The question is which share of Se replaced by Te brings the volume per atom of InAgSe2 (R-3m) to 24.7 Å³, within 0.3 Å³. Calculations with PBEsol in the unnamed code answer it. The available settings are 0, 16.7, 50, 83.3 and 100 %. No others can be run.

The first run, at 0 %, gives 21.7 Å³. The first setting lay at the edge of the range. The resulting value was too low. The search could only continue in one direction. It continued with 16.7 %. The value there is 22.4 Å³. Fitting a straight line to the last two points puts the target at about 72 %. The run at 83.3 %, the nearest option, gives 25.3 Å³. The target lies between the results at 16.7 % and 83.3 %. The next run is at 50 %, between the two. It gives 23.9 Å³. No setting meets the target. The neighbouring settings 50 % and 83.3 % bracket 24.7 Å³. Neither result is within the tolerance. The closer one is 83.3 %, at 25.3 Å³. A straight line between the two reaches 24.7 Å³ at about 69 %.